Question: at which biaxial strain in its plane does the electron affinity of AlPN2 (single layer) reach 4.040 eV, within 0.010 eV? Calculations with HSE06 in VASP answer it. Structures had been relaxed with PBE before these calculations. Runs are possible only at the following settings: -0.8, 0, +0.8 and +1.6 %.

At 0 % the first run gives 3.966 eV. Since the value is too low and the direction is not yet known, the next run is at +1.6 %. It gives 4.105 eV. A linear estimate from the last two runs gives about +0.85 %. The next run uses the nearest setting, +0.8 %, and gives 4.033 eV. The target 4.040 eV is met within the tolerance, and the search ends.